# MgSnAs2 (R3m): finding the strain along [11-20] under uniaxial stress that gives the wanted mean nearest-neighbour distance

I wanted the strain along [11-20] under uniaxial stress at which MgSnAs2 (R3m) has a mean nearest-neighbour distance of 2.5817 Å, to within 0.0004 Å. To find it, I ran PBEsol in VASP. Runs are possible at -1.5, -0.75, 0, +0.75 and +1.5 % and at no other settings.

Starting at +0.75 %, I get 2.5834 Å.

The result so far is too high. Since stretching a crystal usually moves its atoms apart, I moved to 0 %, which gives 2.5817 Å.

The target of 2.5817 Å is met within the tolerance, and the search stops.